This section determines the share of Si replaced by Ge at which the mean nearest-neighbour distance of Si5C7 (Cm) reaches 1.707 Å, within 0.003 Å. The answer is obtained from r2SCAN calculations in the unnamed code. The available runs are restricted to the settings 0, 40, 60, 80 and 100 %.

The first run, at 40 %, gives 1.714 Å. The value is too high, but one run alone does not indicate the direction of change, so a second run follows at 80 %, giving 1.745 Å.

The direction of the last step was wrong. A run at 0 %, on the other side, gives 1.707 Å. The value is within the tolerance of the target, so the search stops here, after three runs in total.